Task: find the share of Hf replaced by Y at which the lattice parameter c of HfO2 (Pca2_1) reached 5.0550 Å, within 0.0070 Å. Calculations were run with r2SCAN in the unnamed plane-wave code. The runs were limited to 0, 6.25, 12.5 and 25 %. No other settings were possible.

First run at 6.25 %: 5.0904 Å. Too high. With only one point the direction was not known, so a second run followed at 12.5 %, giving 5.1284 Å. A linear estimate placed the target at about 0.4 %. The run was made at 0 % instead, as the nearest possible setting, and gave 5.0594 Å. That met the target within the tolerance. The search was closed after three runs.